The aim is to find the strain along [001] under uniaxial stress at which Si3Ge2SnN8 (Pm) has a minimum direct gap of 2.497 eV within 0.009 eV, using PBE calculations in VASP. Runs are available only at -2, -1, 0, +1 and +2 %.

The search starts at +1 %, where the value is 2.338 eV. Too low, but one run gives no direction. A second run at -1 % yields 2.470 eV. The change was in the right direction but too small. Going further, to -2 %, gives 2.514 eV. The target of 2.497 eV lies between the results for the neighbouring settings -2 % and -1 %, but neither is within the tolerance. The closest is -2 %, with 2.514 eV. A straight line between the two results reaches the target at about -1.6 %.